How biaxial strain in the (110) plane controls the density of AlP (zinc blende)

The task: find the biaxial strain in the (110) plane at which the density of AlP (zinc blende) comes to 2.389 g/cm³, within 0.006 g/cm³. The runs use PBEsol in GPAW. The choice of settings is fixed. Calculations can be done at -3, -2, -1 and 0 %, and at no other values.

The search begins at -1 %, with a result of 2.374 g/cm³. Our value is too low. Because stretching a crystal usually lowers its density, the search moves toward -2 %. That run gives 2.405 g/cm³. No setting meets the tolerance. The target of 2.389 g/cm³ lies between the results for -2 % and -1 %, which are neighbours. Neither is close enough. The closest is -1 %, with 2.374 g/cm³. A straight line between the two results reaches the target at about -1.5 %.